Which biaxial strain in the (001) plane brings the density of Ag (fcc) to 10.63 g/cm³, within 0.01 g/cm³, can be answered with PBE+D3(BJ) calculations in VASP 6.6.1, and that is what was done here. The choice is restricted to -3, -2, -1 and 0 %, since those are the only settings at which runs can be made.

The first run, at -3 %, gives 10.81 g/cm³. At this point the result is too high. We know that stretching a crystal usually lowers its density, so the search moves to -2 %, and that run gives 10.72 g/cm³. From a straight line through the last two runs, the target should be met at around -1.0 %. The closest setting is -1 %, and it gives 10.66 g/cm³. The direction was right, but the step was too small. Going further, to 0 %, yields 10.62 g/cm³. That falls within the tolerance, so no further runs are needed.

All of the runs mentioned so far are collected below, in the order in which they were made.

| strain (%) | density (g/cm³) |
|---|---|
| -3 | 10.81 |
| -2 | 10.72 |
| -1 | 10.66 |
| 0 | 10.62 |